We sought the thickness of a film with (10-10) faces at which the electron affinity of AlN (wurtzite) reached 3.34 eV to within 0.01 eV, using rVV10 calculations in Quantum ESPRESSO. The geometries used here came from an earlier relaxation with PBEsol. Runs were possible only at 5.4, 8.1, 10.8 and 13.5 Å.

A first run at 10.8 Å gave 3.25 eV.
The value was below the target, and the direction was not yet known, so we tried 13.5 Å next. This gave 3.19 eV.
The previous step led away from the target, so 8.1 Å came next. It gave 3.34 eV.
It was within the tolerance, so the search stopped there.